At which share of Mo replaced by W does the formation energy of AlMo3 (Immm) reach -0.0538 eV/atom, within 0.0070 eV/atom? We answer this with PBE calculations in CP2K. Runs can be performed at 0, 33.3, 66.7 and 100 %, but not at any intermediate setting.

Starting at 100 %, we obtain 0.0463 eV/atom.

Starting from an extreme setting, the first result came out too high. This leaves the settings on one side only, and the next run, with 66.7 %, yields 0.0075 eV/atom.

A linear estimate from the last two results points to about 14 %, so we run at 0 % and obtain -0.0895 eV/atom.

By a linear estimate the target lies near 25 %. The nearest setting we can use is 33.3 %, which gives -0.0503 eV/atom.

That result meets the target of -0.0538 eV/atom within the tolerance, and we stop after four runs.